**Determination of the pressure at which Ni3Sn (Fm-3m) attains a target volume per atom**

It was to be determined at which pressure the volume per atom of Ni3Sn (Fm-3m) comes to 12.2 Å³ within 0.1 Å³. Calculations were performed with VASP 6.6.1 at the r2SCAN level. No runs can be carried out except at 0, 4, 8 and 16 GPa.

Initially, 0 GPa was used, and 12.6 Å³ was obtained.

A value that is too high has been obtained up to this point. Since pressure lowers the volume per atom, the setting 8 GPa is selected next, and the result is 12.1 Å³.

The tolerance is met, and the search is concluded with two runs in total.

By interpolation between the runs, exactly 12.2 Å³ would be reached at about 6.40 GPa.